In this part we want to find which of 11 crystals of space group Cmmm has a minimum direct gap of 2.680 eV, within 0.100 eV. The minimum direct gap is calculated for one candidate at a time with PW91 in SIESTA. Earlier calculations give us the mean nearest-neighbour distance of each candidate, listed in the following table.

| candidate | mean nearest-neighbour distance (Å) |
|---|---|
| VAlO4 | 1.881 |
| VGaO4 | 1.896 |
| VInO4 | 1.927 |
| SiSn3O8 | 1.940 |
| Ta3O7F | 1.981 |
| HfSnO4 | 2.100 |
| ZrTiO4 | 2.004 |
| TaBiO4 | 2.056 |
| Y3NbO7 | 2.105 |
| Ta2O5 | 1.943 |
| ZrHfO4 | 2.102 |

To pick candidates, we used a trend from earlier results for crystals of space group Cmmm. There, a larger mean nearest-neighbour distance mostly comes with a larger minimum direct gap.

The first candidate is SiSn3O8, and its minimum direct gap comes out as 0.420 eV. This is lower than we want, so we went to Y3NbO7, whose mean nearest-neighbour distance of 2.105 Å is larger. We get 2.670 eV. This crystal fits the target of 2.680 eV, and the search ends after two runs.